Runs at different values of the biaxial strain in the (001) plane were performed with PBEsol in VASP in order to bring the density of GaAl3N4 (Cm) to 4.097 g/cm³, within 0.006 g/cm³. Runs can be carried out at -2.25, -1.5, -0.75 and 0 % and at no other settings.

Starting at 0 %, the calculation yields 4.013 g/cm³. Because stretching a crystal usually lowers its density, and the current value is too low, the search was moved to −1.5 %. There, 4.093 g/cm³ was obtained. This is within the tolerance of the target, 4.097 g/cm³, and the search was ended after two runs.